Search over biaxial strain in the (001) plane for a target in-plane stress in Ti5Se4 (I4/m)

We looked for the biaxial strain in the (001) plane at which Ti5Se4 (I4/m) has an in-plane stress of -3.00 GPa, to within 0.30 GPa, using PET-MAD-S 1.6 in UPET. The possible settings were -1.5, -0.75, +0.75 and +1.5 %, and runs were restricted to these.

A first run was made at +1.5 % and gave 2.59 GPa. Because more stretching needs more tensile stress and the last result was too high, the next setting followed directly: +0.75 %. Its run gave 1.35 GPa.

A linear estimate from the last two runs gave about -1.88 %. At -1.5 %, the nearest available setting, the result was -2.95 GPa. This was within the tolerance, so the search ended after three runs.